Which of 9 crystals of space group Cm that contain sulfur has a formation energy of -0.26 eV/atom (tolerance 0.04 eV/atom)? Candidates are evaluated sequentially with SevenNet-l3i5+D3(BJ) in SevenNet 0.13.0.

The following table lists the known mean atomic mass of each candidate.

```
candidate   mean atomic mass (u)
In4Te5S                      113
Al6TeSe2S3                    45
Zr2Se3S                       75
In6TeSe2S3                    89
Sn4Se5S3                      80
In6Te3Se2S                   105
Mg7HgSe2S6                    45
Bi2Sb2Te5S                   133
Ga6TeSe2S3                    67
```

Earlier results for crystals of space group Cm that contain sulfur show that a higher mean atomic mass mostly accompanies a higher formation energy. This trend guides the choice of candidates. For Ga6TeSe2S3, the first candidate, the calculated formation energy is -0.58 eV/atom. The result is too low. Next is a crystal with a higher mean atomic mass: In6TeSe2S3, with 89 u. It gives -0.50 eV/atom. The value falls short of the target. In4Te5S, whose mean atomic mass is higher at 113 u, is calculated next. It gives -0.31 eV/atom. The last value lies below the target. Moving to a higher mean atomic mass, Bi2Sb2Te5S (133 u) is calculated, and -0.23 eV/atom is obtained. With this result, the crystal matching the target of -0.26 eV/atom is found.